## Searching crystals of three elements for a wanted electronic permittivity

This entry follows a search through 14 crystals of three elements for an electronic permittivity of 2.73, within 0.10. Each candidate is calculated in turn with PBE+D3(BJ), using Quantum ESPRESSO. All geometries were relaxed with PBE first, and the values here were calculated on those.

The band gap of every candidate is already known from earlier calculations:

```
candidate  structure  band gap (eV)
MgZnF4          Cmmm            4.9
NaHO          P2_1/m            2.9
Be4Se3S        P-43m            2.6
AlB3N4           R3m            2.9
KNO3             R3m            3.0
LiAlO2          R-3m            6.2
AgNO3            R3m            1.7
Na2BrCl       P4/mmm            4.5
MgZnO2          P3m1            1.7
RbClO3           R3m            5.3
Al3BN4         P-43m            3.4
AlAgO2          R-3m            0.8
NaAlO2          R-3m            4.7
LaIO          P4/nmm            3.4
```

In earlier results for crystals of three elements, the ones with a larger band gap have mostly had a lower electronic permittivity. We use this to pick the next candidate.

First up is LaIO. Its electronic permittivity comes out at 4.24. The result is above the target, so the next candidate should have a larger band gap. MgZnF4, with 4.9 eV, comes out at 2.24. From the last two results, a straight line suggests a band gap of roughly 4.5 eV. We try Na2BrCl (4.5 eV), the nearest remaining, and get 2.66. This is the crystal the search was after, found after three runs.